Question: which of 14 crystals that contain silicon has a heat capacity at 300 K of 15.89 J/(K·mol of atoms), within 0.30 J/(K·mol of atoms)? The heat capacity at 300 K is calculated with PBEsol in Quantum ESPRESSO, one candidate at a time.

Already known for all candidates is the mean atomic mass:

```
candidate              mean atomic mass (u)
ZrPtSi (Pnma)                        104.80
SiGe (zinc blende)                    50.36
SrCd2Si2 (I4/mmm)                     73.72
Si3Ge (P-4m2)                         39.22
CaAl2Si2 (P-3m1)                      30.04
SiGe7 (P-43m)                         67.06
LaIr2Si2 (I4/mmm)                    115.90
TiSiC2 (P3m1)                         24.99
ZrSiO (P4/nmm)                        45.10
PtIrSi (half-Heusler)                138.46
NiSi2 (fluorite)                      38.29
Ni2Si (I4/mmm)                        48.49
RuSiO4 (I4_1md)                       32.19
SiGe (Imm2)                           50.36
```

The choice is guided by earlier results for crystals that contain silicon: a higher mean atomic mass has mostly come with a higher heat capacity at 300 K.

Si3Ge comes first. Its heat capacity at 300 K is 20.79 J/(K·mol of atoms). To come down, the next choice is TiSiC2, whose mean atomic mass of 24.99 u is lower. It gives 16.05 J/(K·mol of atoms). With this result the search has found its crystal, after two runs.